We look for a shear modulus of 155.56 GPa, within 7.00 GPa, among 10 elemental crystals. Each candidate gets its own rev-vdW-DF2 calculation in VASP. The volume per atom of every candidate has been calculated before. These values appear in the table.

```
candidate  structure  volume per atom (Å³)
Cu               fcc                 11.71
W                bcc                 15.82
C            diamond                  5.68
Fe               bcc                 11.06
Ag               fcc                 17.18
Ti               fcc                 16.91
Ru               fcc                 13.56
Au               fcc                 17.51
Sn           diamond                 36.11
Be               hcp                  7.94
```

Among elemental crystals, those with a larger volume per atom mostly have a lower shear modulus. We use this trend to choose the next candidate.

The first candidate is Cu. Its shear modulus comes out at 52.16 GPa. The result is below the target, so we pick a crystal with a smaller volume per atom. This is C, with 5.68 Å³. It yields 517.23 GPa. A linear estimate from the last two results points to a volume per atom of about 10.37 Å³. The closest candidate left is Fe, with 11.06 Å³. Its result is 94.44 GPa. The last two results, joined by a straight line, suggest a volume per atom of about 10.28 Å³. Next is Be, whose volume per atom of 7.94 Å³ comes nearest. It gives 152.66 GPa. The result matches the target within the tolerance. The search ends with this crystal after four runs.